### Determination of the share of Mo replaced by W required for a target lattice parameter c in Mo2SiC (P-6m2)

Calculations at the SevenNet-0 level with SevenNet were used to find the share of Mo replaced by W for which the lattice parameter c of Mo2SiC (P-6m2) equals 6.8671 Å to within 0.0050 Å. Runs can be performed only at the settings 0, 33.3, 50, 83.3 and 100 %, and no intermediate values are accessible.

At 33.3 %, a value of 6.8118 Å was obtained. The first result is below the target, so a second point at 83.3 % was calculated to find the direction of change. A value of 6.8674 Å was obtained. The search was completed after two runs, the setting 83.3 % giving 6.8674 Å, which satisfies the target.